## Which of the crystals that contain titanium reaches a target density of states near the Fermi level

The target is a density of states near the Fermi level of 0.414 states/eV per atom, with a tolerance of 0.010 states/eV per atom. We compute candidates from 10 crystals that contain titanium one after the other, using PBEsol in VASP.

We take the mean nearest-neighbour distance of each candidate from earlier calculations and collect it in the table below.

```
candidate,structure,mean nearest-neighbour distance (Å)
Hf2TiCN2,P-3m1,2.211
TiNi2IrSi4,Pm,2.380
Ti2CO,R-3m,2.111
ZrHfTi2N4,Pmmm,2.182
TiPd7,Fm-3m,2.739
HfTiW2Mo2,Imm2,2.774
Hf3Ti2C5,Immm,2.212
Hf3TiN4,P4/mmm,2.171
ZrTi2PtSi4,Pm,2.479
TiNb2PdSi4,Pm,2.522
```

Earlier results for crystals that contain titanium show that those with a larger mean nearest-neighbour distance mostly have a higher density of states near the Fermi level. This guides the choice of the next candidate.

The search opens with TiPd7. Its density of states near the Fermi level is 1.111 states/eV per atom. The result lies above the target. We move to a smaller mean nearest-neighbour distance and choose Ti2CO (2.111 Å), which yields 0.414 states/eV per atom. With its value inside the tolerance around the target of 0.414 states/eV per atom, this crystal completes the search after two runs.